The question here is at which strain along [010] under uniaxial stress the uniaxial stress of Ti6CN5 (P2/m) reaches -6.657 GPa, within 1.000 GPa, and calculations with PBEsol in VASP 6.6.1 are used to answer it. The search is confined to the settings -3, -1.5, +1.5 and +3 %, since these are the only ones at which a run can be made.

The first run, at +3 %, gives 13.339 GPa. It is known that more stretching needs more tensile stress. With the current value too high, this fixes the side on which the search must continue, and the run with +1.5 % returned 6.855 GPa. Drawing a straight line through the last two points, one expects the target near -1.6 %. The run at -1.5 %, the nearest setting to this, yields -7.113 GPa. The value is within the tolerance, so the search stops at this point.